### The biaxial strain in the (001) plane at which GaAl3N4 (Cm) attains a given density

Calculations with LDA in CP2K serve to find the biaxial strain in the (001) plane at which the density of GaAl3N4 (Cm) equals 4.24 g/cm³ within 0.01 g/cm³. No settings other than -2.25, -1.5, -0.75 and 0 % were accessible to the calculations.

The first run, at −1.5 %, gives 4.20 g/cm³.

The value so far is too low. Since stretching a crystal usually lowers its density, the next setting is −2.25 %, which gives 4.24 g/cm³. This is close enough to the target, and two runs suffice.